Finding the biaxial strain in the (11-20) plane that gives Si3N4 (P31c) a chosen strain normal to the plane

The goal here is to find the biaxial strain in the (11-20) plane at which Si3N4 (P31c) has a strain normal to the plane of 0.3 %, within 0.1 %. We answer this with PBEsol, using the unnamed plane-wave code. The runs can only be made at the following settings: -1, -0.5, +0.5 and +1 %.

A first calculation at -1 % yields 0.7 %.

We know that a crystal that is stretched in a plane usually gets thinner across it. With the current value too high, this points to -0.5 % as the next setting, which gives 0.3 %.

This is within the tolerance, so the search ends after two runs.